At which biaxial strain in the (001) plane does the in-plane stress of ZrHfSiGeO8 (I-4) reach 3.6 GPa, within 0.7 GPa? We answer this with calculations using PBE in the unnamed plane-wave code. Only a fixed set of settings is available. These are -1.6, -0.8, +0.8 and +1.6 %.

We start at +1.6 %. The result is 6.9 GPa. The result so far is too high. We know that more stretching needs more tensile stress. So the next run uses +0.8 %. It gives 3.5 GPa. The tolerance is met. The search took two runs in total.